### Finding the biaxial strain in the (0001) plane at which GaIn3Se2S2 (P3m1) reached a chosen density

For GaIn3Se2S2 (P3m1), we looked for the biaxial strain in the (0001) plane at which the density was 4.865 g/cm³, give or take 0.020 g/cm³. We ran PBE+D3(BJ) in VASP at one setting after another. We restricted ourselves to -3, -1.5, 0, +1.5 and +3 %, because no calculations could be carried out at any other setting.

As a starting point we chose 0 %. The result was 4.958 g/cm³. At this point the value was too high. We knew that stretching a crystal usually lowers its density, so we chose +3 % as the next setting, on the side that this pointed to. It gave 4.773 g/cm³. From the last two points, a straight line gave about +1.5 % for the target. The nearest available setting was +1.5 %. It gave 4.861 g/cm³. Since this was close enough to the target of 4.865 g/cm³, no further runs were needed.